This search covers 12 crystals that contain zinc. The target is a minimum direct gap of 4.038 eV, within 0.090 eV, calculated with mBJ in VASP for one candidate at a time. Before these calculations, the structures were relaxed with PBE, which is not the method used here. The mean atomic mass is already known for each candidate and is listed below.

\begin{tabular}{lr}
\hline
candidate & mean atomic mass (u) \\
\hline
MgZn2O3 (Imm2) & 34 \\
Zn5Te3Se2 (R3m) & 87 \\
MgZn2CdS4 (Pm) & 49 \\
Zn3Cd4Te7 (Imm2) & 110 \\
Zn2SO4 (P2/c) & 32 \\
ZnS (wurtzite) & 49 \\
ZnS (P6\_3mc) & 49 \\
CaZn3S4 (Amm2) & 46 \\
ZnCdSn2O6 (R3) & 51 \\
MgTi2ZnO6 (R3) & 28 \\
ZnIn2Se4 (I-4) & 87 \\
CdZnS2 (R3m) & 60 \\
\hline
\end{tabular}

Earlier results for crystals that contain zinc show that those with a higher mean atomic mass mostly have a smaller minimum direct gap. This guides the choice of candidates. The search begins with CaZn3S4. Its minimum direct gap is calculated as 3.606 eV. The result falls short of the target, so the search turns to a lower mean atomic mass. With Zn2SO4, whose mean atomic mass is 32 u, the value is 4.005 eV. This crystal is the one sought, and the search ends here.